A search over the biaxial strain in the (001) plane for a chosen band gap of CaLi2GeO4 (I-42m)

Using HSE06@PBE in GPAW 26.7.0, we seek the biaxial strain in the (001) plane for which the band gap of CaLi2GeO4 (I-42m) comes to 6.107 eV, allowing a tolerance of 0.006 eV. All structures had previously been relaxed with PBEsol, a different method from the one used for the properties. Only the settings -1.5, -1, -0.5 and 0 % were available for the calculations, and any answer must be drawn from them.

A first calculation at -1 % gives 6.199 eV. This is too high, and a single run does not show which way to go, so a second run is made at 0 %. It gives 6.111 eV. This lies within the tolerance, so the search ends here.